For NiBr2 (R-3m), the question is which number of layers gives an electron affinity of 5.257 eV, to within 0.006 eV. It is answered with PBE+D3(BJ) calculations in VASP. Calculations are restricted to 1, 2, 3 and 4 layers, with no values in between.

A first run at 4 layers yields 5.276 eV.

An extreme setting was tried first and gave too high a value. The remaining options all lie on one side, so 3 layers comes next: 5.260 eV. That meets the target of 5.257 eV within the tolerance, and the search stops after two runs.